### The biaxial strain in the (100) plane at which Mg6Zn2CN (P4/mmm) reaches a chosen strain normal to the plane

The question was at which biaxial strain in the (100) plane the strain normal to the plane of Mg6Zn2CN (P4/mmm) comes to -0.480 %, within 0.100 %. I answered it by calculations with PET-OMat-S in UPET. Only the settings -1.6, -0.8, +0.8 and +1.6 % can be run, and no values in between.

The first run, at -1.6 %, gave 1.093 %.

It is known that a crystal that is stretched in a plane usually gets thinner across it. As the value was too high, the next run used +0.8 %, and the result was -0.524 %. As this is within the tolerance, no further runs were needed. The search took two runs in total.